Identification of a crystal with a specified ionisation energy among films that contain silicon

The aim is to identify which of 13 films that contain silicon has an ionisation energy of 4.47 eV, within 0.10 eV. The ionisation energy is calculated for one candidate at a time with PBE in VASP. The geometries were taken from an earlier relaxation with PBEsol. The table below lists the band gap of the candidates, as determined in earlier calculations.

| candidate | crystal structure | film | band gap (eV) |
|---|---|---|---|
| SiGe2Sn(10-10) | P6_3mc | 7.1 Å, H-capped | 0.7 |
| Si5Sn(100) | I-4m2 | 7.9 Å, H-capped | 0.8 |
| Al2SiGeO7(010) | Cm | 3.9 Å | 1.2 |
| Si3GeC2(100) | C2 | 14.9 Å | 0.2 |
| ZnSiN2(11-20) | R3m | 6.1 Å | 1.5 |
| Si2Ge2Br(010) | – | 13 Å, H-capped, Br at the surface | 0.3 |
| TiSiO4(100) | Cmmm | 12.5 Å | 1.3 |
| SnSiO4(010) | Cmmm | 16.1 Å | 1.5 |
| Si15Sb2N18(0001) | – | 7 Å, Sb at the surface | 1.5 |
| Si2Sn(101) | I4_1/amd | 4.0 Å, H-capped | 1.2 |
| SnGeSiC(11-20) | R3m | 3.7 Å | 0.8 |
| Si2Ge3Sn(010) | Imm2 | 12.1 Å, H-capped | 0.6 |
| ZnSiS3(010) | Cc | 22.2 Å | 1.7 |

The choice of candidates is guided by earlier results for films that contain silicon, in which a larger band gap mostly goes with a higher ionisation energy.

A first calculation for Si2Sn(101) gave an ionisation energy of 4.71 eV. As the last result is too high, SnGeSiC(11-20), with a smaller band gap (0.8 eV), was calculated next and gave 4.89 eV. The result for SnGeSiC(11-20) moved away from the target, contrary to the rule of thumb, so the band gap is evidently not the only factor. The search continues. To bring the value down, the search moved to a smaller band gap: Si2Ge3Sn(010), with 0.6 eV, gave 4.18 eV. Joining the last two results by a straight line, the target corresponds to a band gap of approximately 0.7 eV. The calculation for SiGe2Sn(10-10), the nearest remaining candidate at 0.7 eV, gave 4.51 eV. The result lies within the tolerance, and the crystal is taken as the one that was looked for.